The volume per atom of WMo3 (P2/m) should come to 15.49 Å³, within 0.01 Å³. Runs with PBEsol in GPAW 26.7.0 search for the strain along [100] under uniaxial stress that gives it. Runs are possible only at 0, +1.5, +3 and +4.5 %.

At 0 %, the first run gives 15.41 Å³.

Stretching a crystal usually gives it more volume. With the current value too low, the next setting is +1.5 %, which yields 15.49 Å³.

With this result inside the tolerance, the search is complete.